At which biaxial strain in the (010) plane does the volume per atom of WSb2O6 (Aea2) reach 13.749 Å³, within 0.020 Å³? Calculations with PBEsol in VASP answer this. No settings other than 0, +1.5, +3 and +4.5 % are available for runs.

First run at 0 %: 13.507 Å³. So far the result is too low, and because stretching a crystal usually gives it more volume, the search moves to +1.5 %: 13.604 Å³.

The change was in the right direction but insufficient, so +4.5 % is next: 13.970 Å³. Taking the last two runs as a straight line, the target falls at about +2.7 %. The closest setting available, +3 %, yields 13.755 Å³. Result at +3 %: 13.755 Å³. This meets the target of 13.749 Å³.

The runs, in the order in which they were carried out, are as follows.

```
strain (%)  volume per atom (Å³)
0                         13.507
1.5                       13.604
4.5                       13.970
3                         13.755
```